This search concerns YCl3 (P6_3/m): which strain along [0001] under uniaxial stress gives a minimum direct gap of 4.424 eV, within 0.009 eV? Each run is an r2SCAN calculation in VASP 6.6.1. We can only run the calculations at -2.4, -1.6, -0.8 and 0 %.

The first run, at 0 %, gives 4.495 eV.

The value from the first run, made at the extreme setting, is too high. With only one direction left, we take -1.6 % next. The result is 4.404 eV.

The target lies between the results at -1.6 % and 0 %, so we run at -0.8 %, which lies between them. It gives 4.448 eV.

The search stops here. The results for -1.6 % and -0.8 %, adjacent settings, enclose the target of 4.424 eV, but neither is close enough. We record -1.6 %, with 4.404 eV, as the closest, and estimate by linear interpolation that the target would be reached at about -1.24 %.